Target: a density of 6.15 g/cm³ ± 0.20 g/cm³ for LaZn3Si2 (P6/mmm). Parameter varied: share of Si replaced by Pb. Method: PET-OMat-S, UPET 0.3.1. Only the settings 0, 25, 50, 75 and 100 % are available for the calculations.

First setting: 50 %. Result: 7.23 g/cm³. This is too high. As the direction is not yet known, a second run is made at 0 %, giving 5.83 g/cm³. Since the target falls between the values at 0 % and 50 %, 25 % is chosen next and yields 6.63 g/cm³. No setting meets the tolerance. The target of 6.15 g/cm³ lies between the results for the neighbouring settings 0 % and 25 %, but neither result is close enough. The nearer is 0 %, with 5.83 g/cm³. A straight line between the two results reaches the target at about 10 %.